**Selection among crystals of space group R3m by elastic constant C11**

The aim is to find, among 15 crystals of space group R3m, a crystal whose elastic constant C11 equals 79.9 GPa to within 10.0 GPa. Candidates are evaluated successively by SevenNet-l3i5 calculations with SevenNet. Previously calculated values of the mean nearest-neighbour distance are available for all candidates and are reported in the table that follows.

| candidate | mean nearest-neighbour distance (Å) |
|---|---|
| TiAgS2 | 2.5353 |
| Tl3BiSe3 | 2.9081 |
| ZrSnPb2O6 | 2.1489 |
| Cs2HfI3Br3 | 3.0375 |
| MgZn4S5 | 2.3659 |
| GaIn4As5 | 2.6233 |
| Co4Ni2Rh | 2.4712 |
| CaZrPd2Sn2 | 2.7331 |
| Si3GeSn2C4 | 2.0130 |
| GaInSb2 | 2.7505 |
| Hf4TiCN4 | 2.2379 |
| In5SbAs3P | 2.6719 |
| AlNiIrRu | 2.5368 |
| Al3In2As3P2 | 2.4781 |
| Mg3GaInO6 | 1.9939 |

For crystals of space group R3m, prior data suggest that the mean nearest-neighbour distance and the elastic constant C11 move in opposite directions: a larger mean nearest-neighbour distance mostly coincides with a lower elastic constant C11. This relation is used to guide the search.

We begin with Cs2HfI3Br3, for which the elastic constant C11 comes out as 11.6 GPa. The result being too low, the search proceeds to Tl3BiSe3, whose mean nearest-neighbour distance of 2.9081 Å is smaller. It returns 17.6 GPa. This result is too low, so a crystal with a smaller mean nearest-neighbour distance is chosen next: GaInSb2, with a mean nearest-neighbour distance of 2.7505 Å. It gives 55.8 GPa. The linear estimate based on the preceding two results gives a mean nearest-neighbour distance of roughly 2.6511 Å. We therefore calculate In5SbAs3P (2.6719 Å), the closest remaining candidate, and obtain 73.5 GPa. This crystal is therefore the one sought, and the search ends after four runs.